The task is to find, among 14 crystals of three elements, one whose minimum direct gap equals 1.37 eV within 0.10 eV. Calculations with PBEsol in VASP are done one candidate at a time.

The formation energy of each candidate is known from earlier calculations. The values are listed below.

```
candidate  structure  formation energy (eV/atom)
NbAlO4          C2/m                       -2.95
Cd4Te3Se       P-4m2                       -0.41
Al5B2P7         Imm2                       -0.38
Mg2CdO3        P-3m1                       -2.20
In6AsP5         P3m1                       -0.20
Mg3SeS2         Immm                       -1.40
Zn4SeS3           Cm                       -0.77
AlIn4P5        I-4m2                       -0.27
Sr2AsBr         R-3m                       -1.64
BaSr3F8         C2/m                       -3.95
Cd2HgS3         Imm2                       -0.47
HfPb2Se4      I4/mmm                       -0.62
KLiS2           P3m1                       -0.82
BeHgS2           R3m                       -0.49
```

The choice is guided by a trend. For crystals of three elements, those with a higher formation energy mostly show a smaller minimum direct gap.

First, Cd2HgS3 is calculated. Its minimum direct gap is 0.45 eV.

The value is too low. A lower formation energy is called for, so KLiS2 comes next (-0.82 eV/atom). The result is 1.37 eV.

This crystal meets the requirement, and the search ends.